Which of 12 crystals of space group Pm that contain oxygen has a band gap of 2.859 eV, within 0.100 eV? The band gap is calculated for one candidate at a time with GLLB-SC in GPAW. The geometries come from a prior relaxation with r2SCAN, a method other than the one used for the properties.

Known values of the mean atomic mass for the candidates are as follows.

```
candidate  mean atomic mass (u)
Ta3VO10                      54
MgZn3O4                      36
HfTi2SiO8                    36
Ta2NbVO10                    48
ZrSiGe2O8                    33
Sc3InO6                      35
ZrTi3O8                      30
Ti3SiO8                      25
HfTi3O8                      38
ZrWO5                        51
Si2GeSnO8                    31
Ti3GeO8                      29
```

The choice of candidates is guided by a trend seen in earlier results for crystals of space group Pm that contain oxygen: where the mean atomic mass is higher, the band gap is mostly smaller.

The first run is for Ti3SiO8 and gives 4.855 eV. Since the value is too high, the next crystal should have a higher mean atomic mass. The choice is HfTi3O8, at 38 u, and it yields 5.224 eV. With HfTi3O8 the value moved away from the target, contrary to the rule of thumb. The mean atomic mass evidently does not decide everything, and the search goes on. Since the value is too high, the next crystal should have a higher mean atomic mass. The choice is Ta3VO10, at 54 u, and it yields 2.834 eV. This value satisfies the tolerance, and the search among the crystals stops with this one.